Using UPET with PET-OMat-S, we looked for the biaxial strain in the (0001) plane at which Ga4InSb3As2 (R3m) attains a density of 5.015 g/cm³, accepting results within 0.010 g/cm³. Runs are available at 0, +1, +2 and +3 % and at no other settings.

Beginning at +1 %, we find 5.177 g/cm³.

The value so far is too high. Since stretching a crystal usually lowers its density, the next run moved to +3 %, which gave 5.021 g/cm³.

This is close enough to 5.015 g/cm³ to satisfy the tolerance, and the search stops at this point.